At which biaxial strain in the (110) plane does the volume per atom of Si3N4 (I-43d) come to 9.068 Å³, within 0.030 Å³? Calculations with PET-OMAD-S+D3(BJ), run in UPET 0.3.1, are used to find out. The settings open to calculation are limited to -4.5, -3, -1.5 and 0 %.

At 0 %, the first calculation gives 9.483 Å³. At this stage the result is too high. It is known that stretching a crystal usually gives it more volume, so the search moved to -3 %, which gave 9.079 Å³. This lies within the tolerance, so the search ends here.